Finding a crystal with the wanted ionisation energy among films that contain oxygen

Which of 14 films that contain oxygen has an ionisation energy of 4.3 eV, within 0.2 eV? We calculate the ionisation energy one candidate at a time with PBE in the unnamed code. The table below lists the mean nearest-neighbour distance for each candidate, taken from earlier calculations.

```
candidate,crystal structure,film,mean nearest-neighbour distance (Å)
GdScO3(100),Pnma,8.7 Å,2.0925
Ca4P2O(100),I4/mmm,9.0 Å,2.5321
Al2O3(100),Pbcn,14.2 Å,1.8540
HfVO4(110),I4_1md,7.1 Å,1.8841
AlInO3(11-20),R3c,5.2 Å,1.9270
ScInO3(11-20),R3c,10.9 Å,2.0626
RbBiO2(001),C2/c,10.1 Å,2.2754
Ca2PbO4(010),Pbam,9.9 Å,2.2235
RbScO2(11-20),P6_3/mmc,4.9 Å,2.2038
LaClO(100),P4/nmm,6.2 Å,2.5629
TiO2(001),P2_1/c,7.5 Å,1.8326
CdSn2O3(100),C2/m,13.7 Å,2.1626
SrCaTi2O6(100),I-42m,8.2 Å,1.9965
Zr3HfO8(001),Immm,6.9 Å,2.0056
```

In earlier results for films that contain oxygen, the ones whose mean nearest-neighbour distance is larger mostly have an ionisation energy that is lower, so the mean nearest-neighbour distance is a useful guide here. The first candidate is RbScO2(11-20), and its ionisation energy comes out as 3.0 eV. Too low a value calls for a smaller mean nearest-neighbour distance. The candidate SrCaTi2O6(100), with 1.9965 Å, is calculated next and gives 6.1 eV. A linear estimate based on the last two results gives a mean nearest-neighbour distance of roughly 2.1169 Å. Among those left, GdScO3(100) is closest at 2.0925 Å. Its result is 5.7 eV. The result is too high, so the next mean nearest-neighbour distance should be larger. CdSn2O3(100) has 2.1626 Å. It gives 4.2 eV. This is the crystal we were looking for, so the search stops here.